# The Young's modulus of crystals with the rock-salt structure: a search for a target value

Here we search among crystals. There are 13 crystals with the rock-salt structure to choose from. We want a Young's modulus of 51 GPa (within 9 GPa). Each calculation uses MACE with MACE-MPA-0 and covers one candidate.

From earlier calculations, we have the following values of volume per atom.

| candidate | volume per atom (Å³) |
|---|---|
| LaN | 18.619 |
| HgS | 21.869 |
| YN | 14.846 |
| PtSi | 16.037 |
| InP | 21.100 |
| GaN | 9.694 |
| YBi | 31.999 |
| ScN | 11.515 |
| CdO | 13.595 |
| NdS | 23.809 |
| SnS | 25.142 |
| ScC | 12.842 |
| FeN | 8.535 |

For crystals with the rock-salt structure, past results show a trend. When the volume per atom is larger, the Young's modulus is mostly lower. We let this guide the search.

We start with NdS. The result is 98 GPa.

Above the target, so the next candidate should have a larger volume per atom. SnS, at 25.142 Å³, gives 56 GPa.

This crystal is the one we were looking for.